Using PBEsol in VASP 6.6.1, we look for a crystal with a volume per atom of 25.715 Å³, within 0.600 Å³, among 10 crystals of space group Amm2. The candidates are calculated one by one. We already know the mean atomic mass of all candidates. They are listed below.

| candidate | mean atomic mass (u) |
|---|---|
| W3TeO12 | 54.44 |
| ZnHgTeSe | 118.14 |
| Al4Sb3As | 68.52 |
| VMoO5 | 32.41 |
| Sr2Au2BiP | 134.86 |
| Al4CoNiPt2 | 76.96 |
| HfTi3N2 | 58.35 |
| Ni2CuAg3 | 84.09 |
| La2ZnSi3Ge3 | 71.70 |
| AlIn3BiAs3 | 100.65 |

For crystals of space group Amm2, a higher mean atomic mass mostly goes with a larger volume per atom, according to earlier results. This helps us decide which candidate to try.

First we calculate ZnHgTeSe and obtain 24.851 Å³.

That is too low, so the next candidate should have a higher mean atomic mass: Sr2Au2BiP, with 134.86 u. It gives 26.015 Å³.

This is within the tolerance, so this crystal is the one we were looking for.